This search covers 8 crystals with the rock-salt structure. The goal is a density of states near the Fermi level of 0.54 states/eV per atom within 0.01 states/eV per atom, and candidates are calculated one after another using PBE+SOC in SIESTA. Previous calculations provide the volume per atom for every candidate:

```
candidate  volume per atom (Å³)
ScSb                     25.721
ScSe                     20.807
ScS                      17.812
ZrN                      12.206
HfN                      11.735
HgTe                     27.656
ScN                      11.522
CdTe                     28.270
```

In earlier results for crystals with the rock-salt structure, candidates with a larger volume per atom mostly showed a higher density of states near the Fermi level. That trend guides the selection here. Run 1: ScSe, giving 0.64 states/eV per atom. That is above the target, so the next candidate should have a smaller volume per atom: ZrN, whose volume per atom is 12.206 Å³. It gives 0.33 states/eV per atom. According to a straight line through the two most recent results, the target corresponds to a volume per atom of about 18.032 Å³. The candidate closest to this value is ScS, with 17.812 Å³, and it produces 0.53 states/eV per atom. This crystal falls within the tolerance of the target, so the search ends with it.